The aim is to find, among 11 crystals of space group P1, a crystal whose longitudinal speed of sound equals 5.537 km/s to within 0.100 km/s. Candidates are evaluated successively by MACE-MPA-0 calculations with MACE. The candidates and their known mean atomic mass are listed as follows.

| candidate | mean atomic mass (u) |
|---|---|
| K4Zn3CdO6 | 40.07 |
| Ba4SiGe3O12 | 49.36 |
| Sc2AlIn3N6 | 45.45 |
| Na4MgZnSi2O8 | 22.86 |
| ZnAl6In3 | 57.17 |
| Si22SnC | 31.19 |
| HfW3Se8 | 113.48 |
| KNa7B4O10 | 18.33 |
| In6Sb2As2PN | 93.94 |
| Rb8SiGeO8 | 50.69 |
| CdCu2GeTe4 | 102.82 |

Earlier results for crystals of space group P1 show that those with a higher mean atomic mass mostly have a lower longitudinal speed of sound. This tendency guides the choice of candidates. We begin with Rb8SiGeO8, for which the longitudinal speed of sound comes out as 3.274 km/s. The value lies below the target. The next candidate, KNa7B4O10, has a lower mean atomic mass of 18.33 u and gives 5.503 km/s. Its result meets the target of 5.537 km/s, so this is the crystal that was looked for.